The question is which of 13 crystals of space group R3m that contain selenium has a band gap of 0.392 eV, within 0.050 eV. The band gap is calculated for one candidate at a time with PBEsol in GPAW. The crystal structures had been relaxed with PBE before these calculations.

The candidates are listed with their known mean atomic mass.

```
candidate	mean atomic mass (u)
GaAuSeS	94
ZnCd4Se5	91
InAuSeS	106
ZnCdTeSe	96
Sc2SeC	45
CdHgTeSe	130
MgPbSeS	86
NaBiSeS	86
Zn2SeS	60
Pb2SeS	131
SnPbTeSe	133
Zn3Be2Te3Se2	75
HgPbSeS	130
```

Earlier results for crystals of space group R3m that contain selenium show that those with a higher mean atomic mass mostly have a smaller band gap. This was used to guide the choice of candidates.

A first calculation for SnPbTeSe yields 0.241 eV. With the result below the target, CdHgTeSe is calculated next, as its mean atomic mass of 130 u is lower. This yields 0.000 eV. The rule of thumb is not followed by CdHgTeSe, whose result lies further from the target. Other factors than the mean atomic mass must play a part, and the search is continued. Since the value is too low, a lower mean atomic mass is looked for. InAuSeS (106 u) is chosen and gives 0.000 eV. Too low a value is found, so the search moves to a lower mean atomic mass. For Zn3Be2Te3Se2, with 75 u, 0.742 eV is obtained. Following a straight line through the last two results, a mean atomic mass of about 90 u should fit. ZnCd4Se5, with 91 u, is the nearest remaining and gives 0.383 eV. This crystal matches the target of 0.392 eV within the tolerance and is taken as the result of the search.